Which of 12 crystals of space group Cm has a band gap of 5.187 eV, within 0.200 eV? The band gap is calculated with HSE06 in VASP, one candidate at a time. The geometries used here had been relaxed with r2SCAN.

Each candidate is listed with its mean atomic mass, which is known beforehand.

| candidate | mean atomic mass (u) |
|---|---|
| BiSbTe2S | 123.6 |
| Ga6SbAs2P3 | 65.2 |
| Zr2SiGeO8 | 34.3 |
| LaTa2AlO8 | 54.6 |
| Cd2Cu4Si2Te3Se5 | 82.1 |
| Zn2AlAgSeS3 | 55.1 |
| La4C4S3O | 59.7 |
| Al4As3P | 45.5 |
| Sc2Cd3SnO8 | 48.1 |
| Al2InAsP2 | 50.9 |
| CdHg3Se4 | 128.8 |
| Cu4GeSnTe6 | 100.9 |

Earlier results for crystals of space group Cm show that a higher mean atomic mass mostly goes with a smaller band gap. This is used to guide the choice of candidates.

For Ga6SbAs2P3, the first candidate, a band gap of 1.283 eV is calculated. Too low a value calls for a lower mean atomic mass, and Zr2SiGeO8, with 34.3 u, is calculated next, yielding 5.242 eV. The search is ended here, since this crystal is the one sought. It was found after two runs.